Using SevenNet-l3i5 in SevenNet 0.13.0, we vary the biaxial strain in the (001) plane for TiMnGa2 (Cmmm) until its mean nearest-neighbour distance comes to 2.6856 Å, within 0.0009 Å. The set of possible settings is limited to 0, +0.75, +1.5 and +2.25 %.

At +2.25 %, the first result is 2.6979 Å. The current result is too high. We know that stretching a crystal usually moves its atoms apart, so we move to +0.75 %, and the value there is 2.6854 Å. This result is close enough to 2.6856 Å, so we stop here.